A band gap of 0.708 eV, within 0.040 eV, is sought among 10 crystals that contain tellurium. For this purpose, the candidates are calculated individually with GPAW 26.7.0 at the PBE+D3 level. The structures used here were obtained from a previous relaxation with r2SCAN+D3(BJ). The table below summarizes the mean atomic mass of each candidate, which does not need to be calculated.

```
candidate    structure  mean atomic mass (u)
Al6Te2Se3S          Cm                 57.17
Ga4TeSe3            Cm                 80.43
Ga8Te3Se3S2         Pm                 77.60
Ga6Te2Se3S          Cm                 78.54
GaIn3Te2S2        P3m1                 91.69
BiSbTe3           P2/m                142.71
GaTeCl            Pnnm                 77.59
BiSbTe2Se       P2_1/m                132.98
Al8Te3Se3S2         Pm                 56.23
In6Te2Se3S          Cm                101.09
```

Candidates were chosen with reference to earlier results for crystals that contain tellurium, which show that a higher mean atomic mass mostly goes with a smaller band gap.

The calculation for Al8Te3Se3S2, chosen as the first candidate, gives 0.959 eV. As the value exceeds the target, a candidate with a higher mean atomic mass is chosen, namely Ga8Te3Se3S2 (77.60 u), which yields 0.703 eV. As this value lies within the tolerance of the target, the search among the crystals was concluded with this candidate.